The target is a band gap of 1.20 eV, within 0.06 eV. There are 11 crystals that contain indium to choose from. Candidates are calculated one by one, using HSE06@PBE in GPAW. A separate method was used for the structures. They were relaxed with PBE+D3(BJ) first. The mean atomic mass is already available for all candidates. The table gives it.

| candidate | structure | mean atomic mass (u) |
|---|---|---|
| GaInBiCl | P6_3mc | 107.24 |
| AlGa3In4Se5S3 | Pm | 74.15 |
| Al2In4Se3S3 | Cm | 70.53 |
| GaInSeS | Cm | 73.89 |
| GaInTe2 | R3m | 109.94 |
| InAuCl4 | C2/m | 75.60 |
| In2PBr | R3m | 85.13 |
| Ga2In6Se5S3 | Pm | 82.46 |
| In4TeSeS2 | Cm | 91.25 |
| InBrO | Pmmn | 70.24 |
| GaIn3Se3S | Pm | 85.39 |

Earlier results for crystals that contain indium show a trend. Those with a higher mean atomic mass mostly have a smaller band gap. This guides the choice.

1. GaIn3Se3S is calculated first. The result is 1.05 eV.
2. This lies below the target. A lower mean atomic mass should help. Ga2In6Se5S3 is taken next, with a mean atomic mass of 82.46 u. The result is 1.24 eV.

This crystal meets the target of 1.20 eV. The search is complete.